We want to find, among 12 crystals that contain magnesium, one whose formation energy is -0.5563 eV/atom to within 0.0800 eV/atom. Each candidate is calculated in turn with AM05 in SIESTA.

For each candidate the volume per atom is already known from earlier calculations. These values are collected below.

```
candidate  structure  volume per atom (Å³)
MgZr2N3Cl     P4/mmm                  13.6
Mg4ZnSnO6      P-3m1                  10.6
MgGa3Pt         I4mm                  17.7
MgSnO2        P4/nmm                  14.0
Mg3Zn5O8          Pm                  12.0
Mg3ZnS4       P4/mmm                  17.3
Mg4ZnCdO6      P-3m1                  10.2
Mg2TaAlO6      Fm-3m                  10.9
MgBeO2          P3m1                   9.7
MgSnN2           R3m                  14.5
MgZnO2            Cm                  12.0
MgAu       CsCl type                  17.6
```

Earlier results for crystals that contain magnesium show that those with a larger volume per atom mostly have a higher formation energy. This guides the choice of the next candidate. Starting with Mg3Zn5O8, we obtain -1.9578 eV/atom. That falls short, so a crystal with a larger volume per atom is next. For Mg3ZnS4, with a volume per atom of 17.3 Å³, we find -1.2023 eV/atom. Since the result is too low, we move to MgGa3Pt, whose volume per atom of 17.7 Å³ is larger. Its result is -0.3884 eV/atom. Since the result is too high, we move to MgAu, whose volume per atom of 17.6 Å³ is smaller. Its result is -0.5850 eV/atom. This is the crystal we wanted, and the search ended after four runs.